## Finding the biaxial strain in the (001) plane that gives ScAlN2 (P-4m2) a chosen minimum optical phonon frequency

The task is to find the biaxial strain in the (001) plane that brings the minimum optical phonon frequency of ScAlN2 (P-4m2) to 266.4 cm⁻¹, within 0.8 cm⁻¹. Each run is a PBE calculation in CP2K 2026.2. Runs are available only at -2.4, -1.6, -0.8 and 0 %.

The starting point is 0 %. There the value is 271.5 cm⁻¹.

The search starts at the edge of the range of settings. That first value is already too high. So every remaining candidate lies on one side. Next comes -0.8 %. The result is 266.2 cm⁻¹.

This falls within the tolerance. No further runs are needed.

Interpolation gives about -0.770 % as the setting for exactly 266.4 cm⁻¹.